Calculations with r2SCAN+D3(BJ) in the unnamed plane-wave code are used to find at which strain along [110] under uniaxial stress the density of TaMoC2 (P4/mmm) comes to 11.809 g/cm³, within 0.020 g/cm³. Runs could be performed at -2, -1, 0, +1 and +2 % and at no other settings.

Starting at 0 %, the value obtained is 11.737 g/cm³.

The value so far was too low. Since stretching a crystal usually lowers its density, the next run moved to -1 %, which gave 11.813 g/cm³.

The result falls within the tolerance, which concluded the search.

For exactly 11.809 g/cm³, interpolation between the runs suggests about -0.95 %.